At what biaxial strain in the (0001) plane does the volume per atom of WMo3Se5S3 (P3m1) reach 18.44 Å³, within 0.05 Å³? Calculations with PBE+D3(BJ) in GPAW 26.7.0 are used to answer this. The available runs are limited to the settings -3.6, -2.4, -1.2 and 0 %.

At −2.4 %, the starting point, the result is 18.05 Å³. It is known that stretching a crystal usually gives it more volume. With the current value too low, the appropriate next setting is therefore 0 %, giving 18.77 Å³.

A straight line through the last two runs reaches the target at about −1.1 %. The nearest available setting, −1.2 %, gives 18.41 Å³. That result lies within the tolerance, and the search is complete.